Among 8 crystals that contain lead, one with a minimum direct gap of 0.49 eV, within 0.05 eV, is sought. Candidates are calculated one at a time with LDA in Quantum ESPRESSO. The crystal structures were relaxed beforehand with r2SCAN. Already available for each candidate is its mean atomic mass, as follows.

```json
[
  {"candidate": "SnPbO3 (Amm2)", "mean atomic mass (u)": 74.78},
  {"candidate": "InPbI3 (Cmcm)", "mean atomic mass (u)": 140.54},
  {"candidate": "CsPbI2Br (P4/mmm)", "mean atomic mass (u)": 134.76},
  {"candidate": "BaSn2PbO6 (P4/mmm)", "mean atomic mass (u)": 67.79},
  {"candidate": "BaZr2PbO6 (Pmm2)", "mean atomic mass (u)": 62.30},
  {"candidate": "Pb7Te3Se3S (Cm)", "mean atomic mass (u)": 150.16},
  {"candidate": "CdPbSe2 (P3m1)", "mean atomic mass (u)": 119.39},
  {"candidate": "Ti4Pb2O9F2 (C2/m)", "mean atomic mass (u)": 46.34}
]
```

For crystals that contain lead, earlier results show that the minimum direct gap is mostly smaller when the mean atomic mass is higher, so the next candidate is chosen with that in mind.

BaZr2PbO6 comes first. Its minimum direct gap is 3.47 eV. Since the value is too high, Pb7Te3Se3S follows, with its higher mean atomic mass of 150.16 u. The result is 0.46 eV. This crystal meets the target within the tolerance, which ends the search.